Calculations with MACE-MPA-0 in MACE are used to identify which of 12 crystals that contain yttrium has a volume per atom of 14.129 Å³, within 0.600 Å³. The candidates are treated one at a time.

The following table gives the mean atomic mass of every candidate, which is known in advance.

\begin{tabular}{lrr}
\hline
candidate & structure & mean atomic mass (u) \\
\hline
YSc3B8 & P6/mmm & 26 \\
YRe2SiB & Cmcm & 100 \\
LaY2TiO6 & P3m1 & 46 \\
YScBN3 & Imm2 & 31 \\
Ba2YCu5S6 & C2/m & 62 \\
YScAl2N4 & Pmmm & 30 \\
Y2Al3N5 & R-3m & 33 \\
LaYO3 & P2\_1/m & 55 \\
LaYS3 & P3m1 & 65 \\
La2Lu2Y2O9 & P3m1 & 63 \\
RbYMg4As4 & P2/m & 57 \\
YNbSN2 & P-6m2 & 48 \\
\hline
\end{tabular}

The choice is guided by earlier results for crystals that contain yttrium, in which those with a higher mean atomic mass mostly also have a larger volume per atom.

The first crystal calculated is YRe2SiB, with the result 16.245 Å³. The result lies above the target. Moving to a lower mean atomic mass, the next candidate is LaYS3, at 65 u, and it gives 25.391 Å³. Against the rule of thumb, LaYS3 lies further from the target than the previous candidate. The mean atomic mass alone therefore does not determine the result, and the search proceeds. With the value too high, YSc3B8 is chosen next for its lower mean atomic mass of 26 u. Its result is 10.470 Å³. A straight line through the last two results puts the target at a mean atomic mass of about 36 u. Y2Al3N5 comes nearest among those left, at 33 u. It gives 10.908 Å³. This is too low, so a crystal with a higher mean atomic mass is taken next: LaY2TiO6, whose mean atomic mass is 46 u. It gives 13.588 Å³. This crystal is therefore the one sought, and the search ends.